Which of 12 films that contain scandium has an ionisation energy of 6.534 eV, within 0.100 eV? We calculate the ionisation energy with LDA in VASP, one candidate at a time. For each candidate, the band gap is known from earlier calculations, as shown in the table.

```
candidate         crystal structure                    film  band gap (eV)
LuScAl2N4(110)                    –  8 Å, Lu at the surface           0.68
CsSc3Au2Te6(110)               C2/m                   8.0 Å           0.68
Sc2GeTe2Se2(100)               Imm2                   8.3 Å           0.34
ScAlO3(11-20)                   R-3                   5.0 Å           3.58
ScInO3(0001)                    R-3                  14.2 Å           3.00
ScAlN2(10-10)                  R-3m                   3.5 Å           1.64
ScTaO4(001)                    P2/c                  10.1 Å           3.23
Sc2Si2O7(110)                  C2/m                   5.0 Å           3.66
YSc5N6(100)                    C2/m                   9.6 Å           0.22
LaYSc2O6(010)                    Cm                   5.1 Å           2.71
LuScAlN3(010)                  Imm2                   4.5 Å           0.88
Y2ScInN4(11-20)                R-3m                   8.3 Å           0.61
```

To choose the next candidate, we use a trend seen in earlier results for films that contain scandium: those with a larger band gap mostly have a higher ionisation energy.

We start with LuScAlN3(010). Its ionisation energy is 3.630 eV. The value is too low, so we choose Sc2Si2O7(110), which has a larger band gap of 3.66 eV. The calculation gives 7.290 eV. Fitting a straight line through the last two results, the target lies near a band gap of 3.09 eV. So we try ScInO3(0001), with a band gap of 3.00 eV, and obtain 6.505 eV. The result is within the tolerance, and this crystal is the one the search was after.